At which biaxial strain in the (010) plane does the minimum direct gap of AlGa5N6 (Cm) reach 1.652 eV, within 0.020 eV? Calculations with PBEsol in VASP answer this. Calculations can be run only at the settings 0, +0.8, +1.6 and +2.4 %, so the answer has to be taken from among these values.

The result of the first run, at 0 %, is 2.053 eV. The search began at the edge of the available settings, where the result came out too high. This leaves one direction open, and the run with +1.6 % gives 1.783 eV. Following a straight line through the last two runs, the target lies near +2.38 %. The next run uses +2.4 %, the nearest setting, and gives 1.642 eV. This is close enough to the target to fall within the tolerance, and the search finishes with three runs.